A crystal with the wanted mean nearest-neighbour distance among crystals of three elements

Among 8 crystals of three elements, I looked for one with a mean nearest-neighbour distance of 2.564 Å, within 0.030 Å, calculating one at a time with LDA in VASP 6.6.1. Here are the known values of the mean atomic mass for all the candidates.

| candidate | mean atomic mass (u) |
|---|---|
| TaMoC2 (P-3m1) | 75 |
| AlCo6Mo (P4/mmm) | 60 |
| Ru2Bi2O7 (Fd-3m) | 67 |
| TaRhW2 (P4/mmm) | 163 |
| Ti3NbSi4 (Pmmm) | 44 |
| GePbO4 (Cmmm) | 57 |
| ZrPtSi2 (Pmn2_1) | 86 |
| GaSb7As8 (Pm) | 95 |

The guide here was a trend from earlier results for crystals of three elements, in which a higher mean atomic mass mostly comes with a larger mean nearest-neighbour distance.

Starting with TaRhW2, I got a mean nearest-neighbour distance of 2.671 Å. With the result too high, ZrPtSi2 came next because of its lower mean atomic mass (86 u). It gave 2.562 Å. Since this is within the tolerance, this crystal is the answer, found after two runs.